**Adjusting strain along [001] under uniaxial stress to reach a target band gap for MgO (rock salt)**

Calculations with optPBE-vdW in VASP are used to find the strain along [001] under uniaxial stress that gives MgO (rock salt) a band gap of 4.661 eV, with a tolerance of 0.010 eV. Runs are available at -2, -1, 0, +1 and +2 % and at no intermediate or further settings.

The first run, at −2 %, gives 4.807 eV. The first run used a setting at one end of the available range, and the result was too high. Only settings on one side are therefore left, and −1 % was run next. It gave 4.771 eV. A straight line through the last two runs reaches the target at about +2.1 %. The nearest available setting is +2 %, which gives 4.594 eV. Drawing a straight line through the last two points puts the target near +0.9 %. The run at +1 %, the nearest available setting, gives 4.663 eV. This meets the target within the tolerance. The search stops here, with four runs made in total.

The table below records each of the runs described above in the sequence in which they were carried out.

| strain (%) | band gap (eV) |
|---|---|
| −2 | 4.807 |
| −1 | 4.771 |
| 2 | 4.594 |
| 1 | 4.663 |